Which of these 12 sheets that contain antimony has an electron affinity of 2.435 eV, within 0.100 eV? We calculate the electron affinity one candidate at a time with HSE06@PBE in GPAW. Before these calculations, the structures had been relaxed with r2SCAN+D3(BJ). The table shows the band gap of every candidate, taken from earlier calculations.

| candidate | form | band gap (eV) |
|---|---|---|
| Sb4Te5Se | 2 layers | 0.65 |
| Sb2S2O | single layer | 2.74 |
| YSbI6 | single layer | 3.47 |
| AgSbP2Se6 | 2 layers | 1.90 |
| BiSbI6 | single layer | 2.95 |
| SbAsO4 | single layer | 5.13 |
| BiSbS2I2 | 2 layers | 2.33 |
| Bi2Sb2Te5Se | 3 layers | 0.61 |
| Ge3Sb2O9 | 2 layers | 4.78 |
| Sb2S3 | 2 layers | 1.96 |
| BiSbTeSe2 | 3 layers | 1.05 |
| SbPO4 | 2 layers | 5.48 |

Among sheets that contain antimony, a larger band gap has mostly gone with a smaller electron affinity in earlier results. That guides which candidate we try.

We start with BiSbTeSe2: 4.544 eV. Above the target, so a larger band gap is next: SbAsO4 with 5.13 eV. Result: 2.397 eV. So SbAsO4 does it: 2.397 eV, reached in two runs.